## Searching crystals of three elements for a chosen band gap

Here we have 9 crystals of three elements. We want one whose band gap is 8.8 eV, give or take 0.2 eV. The runs use G0W0@PBEsol in VASP 6.6.1, one candidate at a time. The atomic positions and cells had been relaxed with PBE before these runs.

The mean atomic mass is already known for every candidate. The table lists it.

```
candidate                   mean atomic mass (u)
K2TiF6 (P-3m1)                              26.7
GaAlN2 (P-4m2)                              31.2
HfTi3O8 (C2/m)                              37.5
RbSnBr3 (cubic perovskite)                  88.8
Cs2PtC2 (P-3m1)                             97.0
GaAlAs2 (P3m1)                              61.6
KBrO3 (R3m)                                 33.4
AlGa5N6 (P31m)                              38.3
Ti2N2O (Cmc2_1)                             27.9
```

For crystals of three elements, earlier results link mean atomic mass and band gap. Where the mean atomic mass is higher, the band gap is mostly smaller. This helps us pick candidates.

The first candidate is GaAlAs2. Its band gap comes out as 1.3 eV. This lies below the target. So we move to a lower mean atomic mass. Ti2N2O has 27.9 u and gives 3.5 eV. The result is too low. A crystal with a lower mean atomic mass should help. We choose K2TiF6, at 26.7 u, and get 8.8 eV. This is the crystal we want. It took three runs to find it.